Tuning the mean nearest-neighbour distance of TiMo (R-3m) through the pressure

The target for TiMo (R-3m) is a mean nearest-neighbour distance of 2.6521 Å, within 0.0010 Å. The setting to find is the pressure, and AM05 calculations in VASP are used for it. The choice is limited to 0, 1.5, 3 and 6 GPa. Settings in between can't be run.

A first run at 6 GPa comes out at 2.6320 Å.

So far the result is too low. We know that pressure usually brings the atoms closer together. That points to 3 GPa, which gives 2.6453 Å.

Going by a straight line through the last two results, the target should be near 1.5 GPa. At 1.5 GPa, the nearest setting, we get 2.6523 Å.

That matches 2.6521 Å within the tolerance, so no more runs are needed.